Goal: find a crystal among 12 crystals of space group P-1 with a Young's modulus of 24.2 GPa ± 2.0 GPa. Each candidate gets its own PET-MAD-S 1.6+D3(BJ) run in UPET.

Here is the formation energy for each candidate, taken from earlier calculations.

```
candidate         formation energy (eV/atom)
Cd3Br2Cl4                            -1.3604
HgH4C3Br2N                           -0.2693
HgH4C3I2N                            -0.2227
Re3S4Cl                              -0.7708
ZrHf3Se8                             -1.5554
Bi6Te3Se4S2                          -0.3664
Hg4Se3S                              -0.2472
HgH4C3NF2                            -0.5037
SnAs2H22C16Br6F2                     -0.2770
H6Se4C13                              0.2064
YScN2                                -2.1227
HgH4C3NCl2                           -0.2998
```

Earlier results for crystals of space group P-1 show that those with a higher formation energy mostly have a lower Young's modulus. That guides which candidate to try. Candidate 1 is Re3S4Cl, with a Young's modulus of 51.3 GPa. The result is above the target, so the next candidate should have a higher formation energy. HgH4C3NF2 has -0.5037 eV/atom and comes out at 23.9 GPa. This result fits, so this crystal is the answer and the search ends.